At which biaxial strain in the (11-20) plane does the in-plane stress of NiBi (NiAs type) reach -2.04 GPa, within 0.30 GPa? Calculations with PBEsol in VASP answer this. Calculations are available only at the following settings: -1.6, -0.8, +0.8 and +1.6 %.

We begin at +0.8 % and obtain 1.11 GPa. It helps here to recall that more stretching needs more tensile stress. The value obtained so far is too high, so the next run uses -0.8 %, on the side this indicates, and yields -1.22 GPa. A straight line through the last two runs reaches the target at about -1.36 %. The nearest setting available is -1.6 %, which gives -2.56 GPa. The search ends without a setting that meets the tolerance. The neighbouring settings -1.6 % and -0.8 % give results on either side of -2.04 GPa, and of these -1.6 % comes closest, with -2.56 GPa. Interpolating linearly between them places the target at about -1.29 %.